Task: which of 9 crystals that contain gallium has a maximum zone-centre phonon frequency without LO shift of 351 cm⁻¹, within 20 cm⁻¹? We calculate the maximum zone-centre phonon frequency without LO shift with HSE06 in the unnamed code, one candidate at a time.

Earlier calculations give the mean nearest-neighbour distance of each candidate. The table lists them.

```
candidate     structure  mean nearest-neighbour distance (Å)
GaAs        zinc blende                               2.4607
GaMo2C              R3m                               2.2564
AlGaIn2Te4        I-42m                               2.8272
Ga2SiS            I-42d                               2.4004
Ga3PN2           Cmc2_1                               2.0310
YGaO3              R-3c                               2.0120
SrGa2Ag3         P6/mmm                               2.8483
Ga3CuP2S2         P-4m2                               2.3355
Zr2GaC         P6_3/mmc                               2.4640
```

This rule holds for crystals that contain gallium in earlier results: if the mean nearest-neighbour distance is larger, the maximum zone-centre phonon frequency without LO shift is mostly lower. It guides the search.

Candidate 1 is YGaO3. We get a maximum zone-centre phonon frequency without LO shift of 735 cm⁻¹. This is too high. So we pick a crystal with a larger mean nearest-neighbour distance: Zr2GaC, with 2.4640 Å. It gives 587 cm⁻¹. Too high. We move to a larger mean nearest-neighbour distance and choose AlGaIn2Te4, whose mean nearest-neighbour distance is 2.8272 Å. The result is 319 cm⁻¹. The target was 351 cm⁻¹. Based on the results and the rule behind the search, the mean nearest-neighbour distance of the wanted crystal should lie between 2.4640 Å and 2.8272 Å. No candidate left to try has a mean nearest-neighbour distance there. The nearest value came from AlGaIn2Te4: 319 cm⁻¹.